This search looked for a crystal among 12 crystals of space group R3m whose longitudinal speed of sound was 8.257 km/s to within 0.100 km/s. Each candidate was calculated separately with PET-MAD-S 1.6 in UPET 0.3.1. Values of mean nearest-neighbour distance for each candidate, taken from earlier calculations, were as follows.

```
candidate    mean nearest-neighbour distance (Å)
CsKPt4Se6                                   2.63
SnPb3Te2Se2                                 3.13
AlB4As2P3                                   2.03
Na2Zr3Cl8                                   2.65
Zn5Cd2S7                                    2.36
YZrHCl                                      2.44
NaAsTeSe                                    2.85
HfMoCN                                      2.19
NaAgIBr                                     2.97
AlGa3TlP5                                   2.38
AlInAs2                                     2.50
AlInB2As4                                   2.22
```

The choice was guided by earlier results for crystals of space group R3m: in most of them, a larger mean nearest-neighbour distance came with a lower longitudinal speed of sound.

Na2Zr3Cl8 was calculated first and gave 4.007 km/s. The value was too low. The search moved to a smaller mean nearest-neighbour distance with HfMoCN (2.19 Å), which gave 6.173 km/s. Being too low, the value called for a crystal with a smaller mean nearest-neighbour distance. AlB4As2P3, at 2.03 Å, was chosen and gave 8.303 km/s. The tolerance was met with this crystal, and the search ended.